Search log for Al5As3P2 (R3m): which biaxial strain in the (0001) plane gives a mean nearest-neighbour distance of 2.427 Å, with a tolerance of 0.001 Å? Each point is a PET-OMat-S calculation in UPET 0.3.1. Runs can be done at -1, -0.5, 0, +0.5 and +1 % only.

Starting point −1 % yields 2.413 Å. Current result is too low, and stretching a crystal usually moves its atoms apart. That points to 0 %, which comes out at 2.422 Å.

A straight line through the last two runs reaches the target near +0.56 %. The nearest available setting is +0.5 %, which gives 2.427 Å. Close enough to 2.427 Å. Done after three runs.